### Search over strain along [001] under uniaxial stress for a target mean nearest-neighbour distance of CdO (rock salt)

The aim was to find the strain along [001] under uniaxial stress at which the mean nearest-neighbour distance of CdO (rock salt) reached 2.335 Å, within 0.001 Å. Each run was a PBEsol calculation in Quantum ESPRESSO. The calculations could be set up only at the following settings: 0, +0.75, +1.5 and +2.25 %.

The starting point was 0 %, where the value came out as 2.351 Å. Because the first run had already used an extreme setting and its value was too high, the search could only move in one direction. The next run used +0.75 %, which gave 2.345 Å. From the last two runs, a linear estimate placed the target near +2.00 %. The closest setting that could be used was +2.25 %, where the value was 2.335 Å. Since this lay within the tolerance, the search was complete.